Our question is this: which strain along [0001] under uniaxial stress brings the mean nearest-neighbour distance of Al3Pt2 (P-3m1) to 2.597 Å, to within 0.001 Å? To find out, we run calculations with MEAM in LAMMPS. We can only run the calculations at the following settings: -0.5, 0, +0.5 and +1 %. Values in between are not available.

We start at -0.5 % and get 2.571 Å.

The value so far is too low. Since stretching a crystal usually moves its atoms apart, the next run uses +0.5 %, and it gives 2.592 Å.

We moved in the right direction, but not far enough yet. The next run is at +1 %, and it gives 2.597 Å.

That is close enough to the target of 2.597 Å, so the search stops here after three runs.

Here are all the runs from this walkthrough, shown in the order we ran them.

```
strain (%),mean nearest-neighbour distance (Å)
-0.5,2.571
0.5,2.592
1,2.597
```